For GaIn5P6 (Pm), which share of P replaced by As gives a mean nearest-neighbour distance of 2.460 Å? A result within 0.005 Å counts. We find out with LDA in VASP. Only a fixed set of settings can be run: 0, 33.3, 50, 83.3 and 100 %.

At 50 %, the first run gives 2.496 Å. The result is too high. To see which way to go, we need a second run. At 83.3 % we get 2.525 Å. A straight line through the last two runs reaches the target at about 9 %. The nearest available setting is 0 %. It gives 2.461 Å. That is within the tolerance, so the search stops here.

All the runs above are gathered in the next table. The order is the order in which they were run.

```
share replaced (%)  mean nearest-neighbour distance (Å)
50                                                2.496
83.3                                              2.525
0                                                 2.461
```